This search sought the biaxial strain in the (010) plane giving Sr2ZrO4 (Pbam) a minimum direct gap of 3.552 eV, within 0.007 eV. All runs used AM05 with SIESTA. Structure relaxation had been done earlier with PBE. Runs were possible only at -1, -0.5, 0, +0.5 and +1 %.

The search started at 0 %, which gave 3.514 eV.

Too low, but one point did not fix the direction. A second run at -0.5 % gave 3.550 eV. This was within the tolerance, and the search for 3.552 eV ended after two runs.